Search over biaxial strain in the (100) plane for a set volume per atom in KLaRu2O6 (P4/mmm)

This entry looks for the biaxial strain in the (100) plane at which KLaRu2O6 (P4/mmm) has a volume per atom of 12.21 Å³, within 0.02 Å³. The runs use SevenNet-l3i5 in SevenNet. The choice of setting is limited to -3, -2, -1 and 0 %.

The first run, at 0 %, gives 12.66 Å³. The last result was too high. The choice of the next setting follows from the fact that stretching a crystal usually gives it more volume. That setting is -2 %. It yields 12.36 Å³. A linear estimate from the last two runs puts the target near -3.0 %. The run is made at -3 %, the closest available setting. The result is 12.21 Å³. This is within the tolerance of the target. The search ends.